## Adjusting the strain along a shortest lattice vector under uniaxial stress to set the minimum direct gap of Al2GaIn3Se6 (single layer)

The aim was to find the strain along a shortest lattice vector under uniaxial stress that brings the minimum direct gap of Al2GaIn3Se6 (single layer) to 1.66 eV, within a tolerance of 0.01 eV, on the basis of PBE calculations carried out in GPAW. Runs can be carried out only at 0, +0.75, +1.5 and +2.25 %, with no intermediate settings.

We began at +0.75 %, which yields 1.63 eV.

As the value falls short of the target and one run alone gives no indication of direction, we tried 0 % next and obtained 1.66 eV.

Since this is within the tolerance, the search is complete after two runs.